Among 9 crystals of space group P-3m1, which one reaches a band gap of 6.393 eV, within 0.200 eV? Calculations with HSE06 in VASP go through them one at a time. The structures used here had been relaxed beforehand with a different method, PBE+D3(BJ). Here is the mean atomic mass of every candidate, which is known beforehand.

\begin{tabular}{lr}
\hline
candidate & mean atomic mass (u) \\
\hline
Li2MgO2 & 14 \\
ZrSnS4 & 56 \\
PtSnS4 & 74 \\
Al2InN3 & 35 \\
TiSnS4 & 49 \\
HfSnS4 & 71 \\
MgH2O2 & 12 \\
HfTiS4 & 59 \\
WMoSe2S2 & 84 \\
\hline
\end{tabular}

The choice is guided by a trend seen earlier for crystals of space group P-3m1: those with a higher mean atomic mass tend to have a smaller band gap.

The search opens with HfTiS4, and the result is 0.882 eV. That is too low, so a crystal with a lower mean atomic mass is next: MgH2O2, whose mean atomic mass is 12 u. It gives 6.411 eV. This crystal fits the target, and the search ends here.